Candidates from a set of 13 crystals of space group C2/m are calculated one at a time with PET-MAD-S 1.6 in UPET 0.3.1, until one shows a longitudinal speed of sound of 3.2 km/s within 0.2 km/s.

For each candidate, the volume per atom is known from earlier calculations and appears in the table below.

| candidate | volume per atom (Å³) |
|---|---|
| Nb2AlN3 | 9.962 |
| Tl2BiSbTe4 | 34.964 |
| Mg5Al2 | 21.098 |
| Cs4LiAgBi2 | 44.399 |
| AlGaSe3 | 22.450 |
| ReGe2 | 16.207 |
| Hf3CN2 | 11.938 |
| Sc8TeSe7 | 21.005 |
| HfTaC2 | 11.721 |
| W3Si4Ge2 | 13.907 |
| Ta2Cl | 17.212 |
| CaAu2Sn2 | 24.497 |
| TiGa6W | 14.937 |

We rely on earlier results for crystals of space group C2/m, in which a larger volume per atom mostly accompanies a lower longitudinal speed of sound, to select among the candidates.

For Mg5Al2, the first candidate, we obtain a longitudinal speed of sound of 6.4 km/s. Being above the target, this points to a crystal with a larger volume per atom, and Cs4LiAgBi2, at 44.399 Å³, yields 2.0 km/s. The straight line through the last two results meets the target at a volume per atom of about 38.044 Å³, so Tl2BiSbTe4, with 34.964 Å³, comes next. It gives 2.5 km/s. A linear estimate from the last two points suggests a volume per atom near 21.755 Å³. The closest remaining candidate is AlGaSe3, at 22.450 Å³, giving 4.7 km/s. The value exceeds the target, and we choose CaAu2Sn2, whose volume per atom is larger at 24.497 Å³. It gives 3.2 km/s. This crystal meets the requirement, and no further candidates need checking.